The question is which of 9 sheets that contain oxygen has an energy above the bulk of 0.302 J/m², within 0.010 J/m². The energy above the bulk is calculated with rev-vdW-DF2 in Quantum ESPRESSO, for one candidate at a time.

Earlier calculations give the layer spacing for every candidate. They are listed below.

| candidate | form | layer spacing (Å) |
|---|---|---|
| Mg2H2O3 | 2 layers | 7.362 |
| MoO3 | 2 layers | 7.189 |
| AgPb4ClO4 | 2 layers | 6.298 |
| CoSO | 2 layers | 4.635 |
| TiGeO3 | 2 layers | 6.535 |
| NiO2 | 2 layers | 4.368 |
| Tl2O | 3 layers | 6.443 |
| SnPb3O4 | 2 layers | 5.130 |
| WCl2O2 | 2 layers | 8.048 |

Earlier results for sheets that contain oxygen show that those with a larger layer spacing mostly have a lower energy above the bulk. This guides the choice.

The first calculation is for TiGeO3. Its energy above the bulk is 0.212 J/m².

The result is too low. The next candidate is AgPb4ClO4, with a smaller layer spacing of 6.298 Å. It gives 0.494 J/m².

A straight line through the last two results puts the target at a layer spacing of about 6.459 Å. Of the candidates left, Tl2O comes nearest, at 6.443 Å. It gives 0.305 J/m².

This is the crystal that was looked for. The search ends here.